Band gap across crystals of space group R-3m that contain oxygen

The question is which of 10 crystals of space group R-3m that contain oxygen has a band gap of 2.183 eV, within 0.200 eV. I calculated the band gap for one candidate at a time, with PBEsol in CP2K.

From earlier calculations we have the formation energy for each candidate:

```
candidate  formation energy (eV/atom)
WGeO4                           -1.69
Cu2H3BrO3                       -0.77
AlGaAu2O4                       -1.55
MgO                             -2.69
Zr2HfTiO8                       -3.38
LiScO2                          -2.92
AgBiO2                          -0.63
MgO2                            -1.65
K2SrC2O6                        -2.02
MgTc4O8                         -1.49
```

Among crystals of space group R-3m that contain oxygen, a higher formation energy mostly goes with a smaller band gap. That is what earlier results show. It guided my choice here.

I started with AgBiO2, which gives 0.000 eV.

The result is below the target. I moved to a crystal with a lower formation energy, WGeO4 with -1.69 eV/atom. It comes out at 2.437 eV.

The last two results, on a straight line, reach the target at a formation energy near -1.58 eV/atom. Among the candidates left, AlGaAu2O4 is nearest with -1.55 eV/atom. It comes out at 0.000 eV.

That is too low. So the next candidate has a lower formation energy: MgO2, at -1.65 eV/atom. It gives 2.301 eV.

That matches the target of 2.183 eV. The search ends with this crystal, after four runs.